### A screen of crystals that contain niobium by formation energy

This part of the data set asks which of 11 crystals that contain niobium has a formation energy of -0.49 eV/atom, within 0.03 eV/atom. The formation energy is calculated for one candidate at a time with rev-vdW-DF2 in VASP.

Listed below is the mean nearest-neighbour distance for each candidate, known from calculations carried out earlier.

| candidate | structure | mean nearest-neighbour distance (Å) |
|---|---|---|
| NbMo3Se3S5 | P3m1 | 2.47 |
| NbSnS4 | P-6m2 | 2.55 |
| NbFeSe4 | P2/m | 2.46 |
| Nb2PdSe3S3 | Cm | 2.45 |
| TaNbTe3S | P3m1 | 2.70 |
| NbWSeS3 | P3m1 | 2.47 |
| NbGe2AsTe5 | P3m1 | 2.82 |
| ZrHfNbSe6 | P3m1 | 2.66 |
| NbReTe2Se2 | P-6m2 | 2.67 |
| Nb2W2Te3Se5 | P3m1 | 2.63 |
| Nb4Te7Se | Cm | 2.74 |

The choice of candidates is guided by earlier results for crystals that contain niobium. In these, a larger mean nearest-neighbour distance has mostly come with a higher formation energy.

For the first candidate, TaNbTe3S, the calculation gives -0.56 eV/atom. That is below the target. The next candidate therefore has a larger mean nearest-neighbour distance: Nb4Te7Se, at 2.74 Å, which gives -0.49 eV/atom. This crystal meets the target of -0.49 eV/atom, which ends the search.